**Looking through crystals of three elements for the target band gap**

We search 13 crystals of three elements for one with a band gap of 1.7 eV, give or take 0.2 eV, running rSCAN in GPAW for one candidate at a time. We take structures that were relaxed beforehand with PBEsol, not with the method of these calculations. Each candidate comes with a known mean atomic mass, as follows:

| candidate | structure | mean atomic mass (u) |
|---|---|---|
| Ta3NiSi4 | Pm | 89.24 |
| FeSeS | P2/m | 55.63 |
| AlInO3 | R32 | 37.96 |
| Si3Ge2C | P3m1 | 40.25 |
| Zn3Te2S | P3m1 | 80.57 |
| Mg4H7F | Amm2 | 10.27 |
| AlGa5P6 | Cm | 46.79 |
| K2MnF4 | I4/mmm | 29.88 |
| ZrHf2O6 | P-3m1 | 60.47 |
| SrMg2Tl | P4/mmm | 85.15 |
| ZrZn2Ga | P4/mmm | 72.93 |
| Ga3AsN4 | P3m1 | 42.51 |
| WSiGe | I4mm | 94.85 |

Earlier results for crystals of three elements show that those with a higher mean atomic mass mostly have a smaller band gap. This guides the choice of candidates.

Ga3AsN4 goes first, with a band gap of 0.2 eV. The result lies below the target. Next is K2MnF4, whose mean atomic mass is lower (29.88 u), and it yields 1.8 eV. This crystal is the one the search looks for, so it stops here.